Search among crystals that contain oxygen for a crystal with a set mean nearest-neighbour distance

Among 8 crystals that contain oxygen, a crystal with a mean nearest-neighbour distance of 2.231 Å, within 0.020 Å, is sought. Candidates are calculated one after the other with MS2 in VASP 6.6.1.

The following table gives the mean atomic mass, already known, for each candidate.

| candidate | structure | mean atomic mass (u) |
|---|---|---|
| YAlO3 | R-3c | 32.78 |
| SrCaSn2O6 | P4/mmm | 46.11 |
| BaCaSn2O6 | P4/mmm | 51.08 |
| SiGe2SnO8 | C2/m | 35.00 |
| BaSnO3 | cubic perovskite | 60.81 |
| Hf2SiGeO8 | I-4m2 | 48.81 |
| Y2O3 | R-3c | 45.16 |
| Si3SnO8 | P3m1 | 27.58 |

In choosing candidates, use is made of earlier results for crystals that contain oxygen, in which a larger mean nearest-neighbour distance was mostly found where the mean atomic mass was higher. A first calculation was made for YAlO3, giving 1.957 Å. The value is too low. The search moves to a higher mean atomic mass. For SrCaSn2O6, with 46.11 u, the result is 2.185 Å. A straight line through the last two results puts the target at a mean atomic mass of about 48.80 u. Of the remaining candidates, Hf2SiGeO8 comes nearest (48.81 u), and it gave 1.751 Å. With Hf2SiGeO8, the result moved in the wrong direction, contrary to the rule of thumb. The mean atomic mass alone is evidently not decisive, and the search was carried on. To bring the result up, a candidate with a higher mean atomic mass is needed. The next calculation is for BaSnO3, with a mean atomic mass of 60.81 u, and gives 2.241 Å. The result matches the target, 2.231 Å, and this crystal is accepted. The search is completed after four runs.